We search 9 crystals of 5 elements for one with a formation energy of −1.2162 eV/atom, within 0.0400 eV/atom, and calculate the formation energy with PBE+D3(BJ) in the unnamed code for one candidate at a time. The table shows the volume per atom of every candidate, taken from earlier calculations.

```
candidate             volume per atom (Å³)
TaW2SnSe3S5 (P3m1)                   19.78
CaCdCu2Sn4O8 (I4mm)                  14.82
TaMo2SnSe3S5 (P3m1)                  19.72
TaMo2SnSe6S2 (P-6m2)                 20.60
BiSb3Te2Se3S (Cm)                    28.47
InSb3Te2Se3S (Cm)                    28.14
Cd2Bi2BrClO4 (Pm)                    19.70
ZrHf2WSe3S5 (Pm)                     21.29
NbVW2Se4S4 (P-6m2)                   18.66
```

For crystals of 5 elements, earlier results show that the formation energy mostly rises with the volume per atom, with a larger volume per atom giving a higher formation energy. This steers the search. First we calculate TaMo2SnSe3S5 and obtain −0.6713 eV/atom. The result is too high, so we move to a crystal with a smaller volume per atom: CaCdCu2Sn4O8, with 14.82 Å³. It gives −1.2344 eV/atom. With −1.2344 eV/atom, CaCdCu2Sn4O8 reaches the target of −1.2162 eV/atom. The search takes two runs.